## A chosen mean nearest-neighbour distance for Ba2ZrTiSe6 (Pmm2), reached by varying the pressure

We look for the pressure that brings the mean nearest-neighbour distance of Ba2ZrTiSe6 (Pmm2) to 2.6631 Å (tolerance 0.0030 Å), calculating with PBE in Quantum ESPRESSO. Keep in mind that runs are restricted to 0, 1.5, 3 and 6 GPa.

A first run at 0 GPa comes out at 2.7277 Å.

So far the result is too high. We know that pressure usually brings the atoms closer together. That points to 1.5 GPa, which gives 2.7122 Å.

Going by a straight line through the last two results, the target should be near 6.3 GPa. At 6 GPa, the nearest setting, we get 2.6648 Å.

Close enough to the target of 2.6631 Å. The search ends after three runs.